The question addressed here is which of 12 films with (100) faces reaches an ionisation energy of 5.6 eV, with a tolerance of 0.2 eV. It is answered by calculating the ionisation energy with vdW-DF-cx in SIESTA, candidate by candidate. Relaxation of the crystal structures had been carried out beforehand with PBEsol. Earlier calculations provide the band gap for every candidate, as given in the following table.

```
candidate        crystal structure    film  band gap (eV)
HfO2(100)                 P4_2/nmc   7.1 Å          3.699
Ga3AsP2(100)                Cmc2_1  17.5 Å          1.268
AlIn4As3P2(100)              I-4m2   6.3 Å          0.373
MgTaNbO6(100)              P-42_1m   7.1 Å          2.713
TaPO5(100)                  P4/nmm  12.9 Å          2.652
NaNiO2(100)                   C2/m   5.0 Å          0.231
La2Si3N4O3(100)            P-42_1m   7.8 Å          1.736
ZrO2(100)                   Pca2_1  10.5 Å          3.518
LiAgSe(100)                   P2_1  12.3 Å          1.437
NbAlO4(100)                   C2/m  11.6 Å          3.256
Zn4CdSe5(100)                I-4m2   8.1 Å          1.962
Sr4BiSb(100)                  I4mm   5.0 Å          0.268
```

The search is guided by earlier results for films with (100) faces: in these, a larger band gap is mostly accompanied by a higher ionisation energy.

ZrO2(100) is taken as the starting candidate, and its ionisation energy is found to be 7.1 eV. With the value too high, TaPO5(100) is chosen next for its smaller band gap of 2.652 eV. The calculation returns 7.7 eV. The result for TaPO5(100) runs against the expected trend, moving away from the target. The band gap therefore offers only partial guidance, and the search continues. With the value too high, LiAgSe(100) is chosen next for its smaller band gap of 1.437 eV. The calculation returns 5.0 eV. A straight line through the last two results puts the target at a band gap of about 1.707 eV. Among the remaining candidates, La2Si3N4O3(100) comes nearest, with 1.736 eV, and it gives 3.8 eV. Contrary to expectation, La2Si3N4O3(100) gives a value further from the target. The band gap is evidently not the only factor, and the search proceeds. With the value too low, Zn4CdSe5(100) is chosen next for its larger band gap of 1.962 eV. The calculation returns 5.6 eV. With this result inside the tolerance, the crystal sought has been found after five runs.